## Selecting from films with (11-20) faces by electron affinity

To find an electron affinity of 1.03 eV, within 0.10 eV, among 12 films with (11-20) faces, we calculate the electron affinity of single candidates in turn, with PBE in SIESTA.

For each candidate, the table lists the band gap from earlier calculations.

```
candidate          crystal structure             film  band gap (eV)
CsNaCl2(11-20)                  R-3m           11.1 Å            4.4
TiZnO3(11-20)                    R3c            5.1 Å            2.8
CaCuP(11-20)                P6_3/mmc            4.0 Å            1.2
SiSnC2(11-20)                    R3m            6.7 Å            0.4
GaInSb2(11-20)                   R3m            9.1 Å            0.7
K3BrCl2(11-20)                 P-6m2            8.9 Å            4.5
LaLuO3(11-20)                   P3m1            3.8 Å            3.3
Bi(11-20)                       R-3m            6.9 Å            0.2
LaH2F(11-20)                  P6/mmm            4.1 Å            3.3
SiSn3(11-20)                     R3m  6.7 Å, H-capped            1.1
In3SbP2(11-20)                  P3m1            6.6 Å            0.7
MgTiNi2Bi2(11-20)                R3m            4.3 Å            0.3
```

Among films with (11-20) faces, a larger band gap has mostly gone together with a smaller electron affinity in earlier results, and this guides our choice. First we calculate SiSnC2(11-20) and find 4.43 eV. Too high, then, and so the next candidate should have a larger band gap. We take CsNaCl2(11-20) (4.4 eV) and find 0.83 eV. This is too low, so we turn to a crystal with a smaller band gap: LaLuO3(11-20), whose band gap is 3.3 eV. It gives 1.00 eV. That is close enough to the target of 1.03 eV, so this crystal is our answer.